This search seeks the share of Ge replaced by Si for which GeSnO4 (Cmmm) has a density of 5.929 g/cm³, with a tolerance of 0.040 g/cm³. Each run is an r2SCAN+rVV10 calculation performed in the unnamed plane-wave code. Calculations are available only at the following settings: 0, 25, 50, 75 and 100 %.

The first run, at 50 %, gives 6.332 g/cm³. The value is too high. Since one run alone does not indicate the direction, a further calculation is performed at 75 %. It yields 6.148 g/cm³. The direction of the last step was correct, but its size was insufficient. At 100 %, further along, the result is 5.956 g/cm³. This is within the tolerance around the target, and no further runs are needed. The search required three runs in total.